The question is which of 14 crystals that contain oxygen has a volume per atom of 13.7 Å³, within 0.2 Å³. The volume per atom was calculated for one candidate at a time, with PBEsol+D3(BJ) in the unnamed plane-wave code.

The mean atomic mass of each candidate is already known and is listed below.

| candidate | mean atomic mass (u) |
|---|---|
| CoO (zinc blende) | 37.47 |
| SnO2 (R-3m) | 50.24 |
| CoO (rock salt) | 37.47 |
| BaTiO3 (R3m) | 46.64 |
| SnO2 (I4_1/amd) | 50.24 |
| SnO (Pmn2_1) | 67.35 |
| SnO2 (rutile) | 50.24 |
| FeO (rock salt) | 35.92 |
| Ta2O5 (P2/m) | 63.13 |
| CaTiO3 (Pnma) | 27.19 |
| CoO (R-3m) | 37.47 |
| HfO2 (P4_2/mnm) | 70.16 |
| Al2O3 (R-3c) | 20.39 |
| KTaO3 (cubic perovskite) | 53.61 |

Earlier results for crystals that contain oxygen show that those with a higher mean atomic mass mostly also have a larger volume per atom, and this is used to guide the choice of candidates.

The first candidate is CoO (R-3m), with a calculated volume per atom of 9.6 Å³. Since the result is below the target, I chose a crystal with a higher mean atomic mass, namely Ta2O5 (63.13 u), which gave 13.7 Å³. This crystal is accordingly the one that was being looked for, and no further candidates need to be examined.